**Identifying a crystal with a chosen Young's modulus among crystals that contain silicon**

The Young's modulus is to be calculated, candidate by candidate, for 13 crystals that contain silicon until one matches 148 GPa within 10 GPa. All runs use r2SCAN in the unnamed code. Below, each candidate is given with its volume per atom from prior calculations.

```
candidate       structure  volume per atom (Å³)
WSiGe              P4/nmm                  14.2
Ca6AuSiN2           Fm-3m                  22.1
Si3Ge4Sn            P-43m                  23.0
HfSi2SnO8           I-4m2                  10.7
TiSi3O8              P2/m                   8.4
VRuSi        half-Heusler                  15.3
WMoSiGe3               Cm                  14.6
Si7SnC8             F-43m                  11.0
SiGe                 C2/m                  21.3
Mg2SiGeO6              R3                   9.2
ZnAl2SiAs4          I-42m                  22.2
SiGe                P-6m2                  21.3
Fe7RhRe4Si4         P-43m                  12.2
```

Among crystals that contain silicon, previous calculations indicate that those with a larger volume per atom tend to have a lower Young's modulus. The search uses this trend. The search begins with WSiGe. Its calculated Young's modulus is 418 GPa. To lower the result, the search moves to a larger volume per atom with Si3Ge4Sn (23.0 Å³), which gives 131 GPa. The last two results, joined by a straight line, point to a volume per atom of roughly 22.5 Å³. ZnAl2SiAs4, with 22.2 Å³, is nearest among those left and returns 116 GPa. Against expectation, the value for ZnAl2SiAs4 moved away from the target, showing that volume per atom is not all that counts. Since the value lies below the target, we choose SiGe (C2/m), a crystal with a smaller volume per atom (21.3 Å³). It returns 152 GPa. This crystal meets the target of 148 GPa within the tolerance, so the search stops here.